**The maximum atomic spin moment of films with (10-10) faces and a search for a set value**

The task is to find which of 8 films with (10-10) faces has a maximum atomic spin moment of 3.79 μB, to within 0.06 μB. We work through the candidates one by one. The calculations use PBEsol in GPAW 26.7.0. The following table gives the density of states near the Fermi level of every candidate, taken from earlier calculations.

| candidate | crystal structure | film | DOS within 0.2 eV of the Fermi level (states/eV per atom) |
|---|---|---|---|
| CoRh(10-10) | R-3m | 6.0 Å | 1.673 |
| TaCrC2(10-10) | R-3m | 3.6 Å | 0.632 |
| CrPtSbAs(10-10) | – | 7 Å, As at the surface | 0.514 |
| MnInCu4(10-10) | P6_3mc | 8.4 Å | 0.409 |
| CoAg(10-10) | R-3m | 3.9 Å | 1.611 |
| CrPtTe4(10-10) | P-3m1 | 13.7 Å | 0.492 |
| Mn2P(10-10) | P-62m | 15.6 Å | 0.857 |
| AlCo(10-10) | R-3m | 4.6 Å | 0.753 |

For films with (10-10) faces, earlier results show that the density of states near the Fermi level and the maximum atomic spin moment mostly move in opposite ways. So a higher density of states near the Fermi level points to a smaller maximum atomic spin moment. I chose candidates with this in mind.

First we calculate Mn2P(10-10). It gives 2.58 μB.

Since the result is too low, we look for a lower density of states near the Fermi level. MnInCu4(10-10) has 0.409 states/eV per atom. Its result is 3.81 μB.

MnInCu4(10-10) meets the target of 3.79 μB with 3.81 μB. This took two runs.